**A crystal with the wanted longitudinal speed of sound among crystals of three elements**

Which of 11 crystals of three elements reaches a longitudinal speed of sound of 8.2 km/s, within 0.3 km/s? We compute candidates one by one using SG4 in VASP. For each candidate, the volume per atom is already known from earlier calculations. The table collects these values.

```
candidate,volume per atom (Å³)
In2SbAs (Pmn2_1),31.2
MgAl2O4 (spinel),9.5
Ga2In5Sb7 (R3m),32.8
AlAgTe2 (P-4m2),29.8
SnPb3Te4 (Pm-3m),32.5
AlIn3O4 (Amm2),16.7
MgBe7C4 (P-43m),7.5
ScCuSe2 (I-42d),23.5
Ga2TeSe2 (I4_1md),27.9
Al2RhRu (P4/mmm),13.1
MgGa2O4 (spinel),10.4
```

For crystals of three elements, earlier results link a larger volume per atom to a lower longitudinal speed of sound in most cases. That guides which candidate comes next.

AlIn3O4 goes first, with a longitudinal speed of sound of 4.8 km/s. Since the value is too low, we try MgBe7C4, which has a smaller volume per atom (7.5 Å³). Result: 12.3 km/s. From the last two results, a straight line places the target at a volume per atom of about 12.5 Å³. Al2RhRu, with 13.1 Å³, lies closest and yields 6.8 km/s. A straight line through the last two results puts the target at a volume per atom of about 11.7 Å³. Of the candidates left, MgGa2O4 comes nearest (10.4 Å³) and gives 7.3 km/s. The result lies below the target. Next is MgAl2O4, whose volume per atom is smaller (9.5 Å³), and it yields 9.5 km/s. The search ends with no match after five runs. Judging by the results and the guiding rule, the wanted volume per atom lies between 9.5 Å³ and 10.4 Å³, but the untried candidates offer nothing there. The best result remains 7.3 km/s for MgGa2O4.